## Finding a suitable band gap among crystals that contain gallium

Which of 13 crystals that contain gallium has a band gap of 3.95 eV, within 0.10 eV? The band gap was calculated for one candidate at a time with mBJ in VASP. The geometries were taken from an earlier relaxation performed with PBE.

The table below lists the mean atomic mass of each candidate, which is already known.

```
candidate,structure,mean atomic mass (u)
AlGa2BAs4,Pm,60
AlGa2P3,P3m1,43
LaGa2BiO6,P4/mmm,58
GaP,R-3m,50
Ga3InO6,Cm,42
GaIn3P4,Pm,67
GaIn3N4,P-43m,59
YAl4GaN6,Cm,29
Rb6AlGaO6,Cm,50
NbGaSn2O6,P4/mmm,50
Al4Ga3InAs2P6,Cm,48
GaInO3,Pna2_1,47
Al2GaInN4,Pm,37
```

The selection is guided by earlier results for crystals that contain gallium: in these, a higher mean atomic mass mostly goes with a smaller band gap.

A first calculation on NbGaSn2O6 yields 1.28 eV. The value lies below the target. YAl4GaN6, whose mean atomic mass is lower at 29 u, is therefore calculated next and gives 3.91 eV. This is the crystal that was looked for, and the search concludes after two runs.